Calculations with PBE in CP2K, one candidate at a time, are used to find which of 14 crystals that contain indium has a bulk modulus of 161.3 GPa, within 5.0 GPa. The table below lists the mean nearest-neighbour distance for each candidate, taken from earlier calculations.

```
candidate,structure,mean nearest-neighbour distance (Å)
AlGaInSb3,P3m1,2.731
LaScIn2O6,P-6m2,2.198
LiIn,CsCl type,2.952
GaInCdSe4,I-4,2.526
InC,rock salt,2.425
In4Sb2AsP,P3m1,2.722
GaIn2AsN2,Imm2,2.144
GaIn2AsP2,Imm2,2.523
ScInN2,P-4m2,2.134
InBN2,P-4m2,1.798
Na2InAgP2,P-4m2,2.805
In4SbAs2P,I-42m,2.658
ScGaIn2O6,P-6m2,2.063
GaInAsN,Pmm2,2.216
```

Earlier calculations on crystals that contain indium show that the bulk modulus mostly decreases as the mean nearest-neighbour distance increases. This rule, which we apply only to crystals that contain indium, guides the choice.

1. For the first candidate, In4SbAs2P, we obtain a bulk modulus of 47.3 GPa.
2. The value falls short, which points to a crystal with a smaller mean nearest-neighbour distance. For InBN2 (mean nearest-neighbour distance 1.798 Å) the calculation yields 201.5 GPa.
3. The linear estimate from the last two results is a mean nearest-neighbour distance of about 2.022 Å. We take ScGaIn2O6, whose mean nearest-neighbour distance of 2.063 Å is nearest, and obtain 158.6 GPa.

We have found the crystal we were looking for, which ends the search.